At which biaxial strain in the (100) plane does the mean nearest-neighbour distance of TaNbO5 (P2/m) reach 1.960 Å, within 0.001 Å? We answer this with SevenNet-0 calculations in SevenNet. Calculations can be done at -1, -0.5, 0, +0.5 and +1 % only, which sets the resolution of the answer.

We start at -1 % and obtain 1.951 Å. The value so far is too low. Since stretching a crystal usually moves its atoms apart, the next run moves to 0 %. It gives 1.960 Å. This is within the tolerance, so the search stops here.